# Finding the biaxial strain in the (001) plane that sets the density of ScGa3O6 (Cm)

Which biaxial strain in the (001) plane gives ScGa3O6 (Cm) a density of 5.38 g/cm³, within 0.01 g/cm³? Runs with PBEsol in the unnamed code are used to find it. Runs are available only at 0, +0.8, +1.6 and +2.4 %.

Run one is at 0 % and gives 5.51 g/cm³. The last result was too high. The next setting was chosen on the side indicated by a known effect. That effect is that stretching a crystal usually lowers its density. With +0.8 %, the value is 5.46 g/cm³.

A straight line through the last two results meets the target near +2.08 %. The run at +2.4 % gives 5.36 g/cm³. The results at +0.8 % and +2.4 % bracket the target. So +1.6 %, which lies between them, is next. It gives 5.41 g/cm³. No setting meets the target of 5.38 g/cm³. The two neighbouring settings +1.6 % and +2.4 % give results on either side of it. Both miss the tolerance. The best available setting is +2.4 %, which gives 5.36 g/cm³. Linear interpolation puts the target near +2.08 %.

Below is a table of all runs from this description, listed in order of execution.

```
strain (%)  density (g/cm³)
0                      5.51
0.8                    5.46
2.4                    5.36
1.6                    5.41
```